## Finding the biaxial strain in the (0001) plane that gives SiC (P6_3mc) a chosen mean nearest-neighbour distance

At which biaxial strain in the (0001) plane does the mean nearest-neighbour distance of SiC (P6_3mc) reach 1.8925 Å, within 0.0010 Å? Calculations with PBEsol in VASP answer this. Runs can only be done at -1, -0.5, 0, +0.5 and +1 %.

Starting at 0 %, the calculation gives 1.8856 Å.

The current result is too low, and stretching a crystal usually moves its atoms apart. The search therefore continues with +0.5 %, which gives 1.8919 Å. This meets the target. At +0.5 % the value is 1.8919 Å, close enough to 1.8925 Å. It took two runs.